Finding the biaxial strain in the (110) plane for a set density in Hf4Co7Ge6 (Im-3m)

Here, PET-OMat-S calculations in UPET locate the biaxial strain in the (110) plane that gives Hf4Co7Ge6 (Im-3m) a density of 10.658 g/cm³ to within 0.020 g/cm³. Only the settings -1.5, -0.75, 0, +0.75 and +1.5 % are available for this search.

The search begins at 0 %, which yields 10.762 g/cm³. So far the result is too high, and stretching a crystal usually lowers its density. The next run therefore uses +1.5 % and yields 10.544 g/cm³. The last two runs, joined by a straight line, point to about +0.72 %. The search takes +0.75 %, the nearest available, and obtains 10.653 g/cm³. This meets the target of 10.658 g/cm³ within the tolerance, so no further run follows.

The table below lists every run described above, in the order of execution.

| strain (%) | density (g/cm³) |
|---|---|
| 0 | 10.762 |
| 1.5 | 10.544 |
| 0.75 | 10.653 |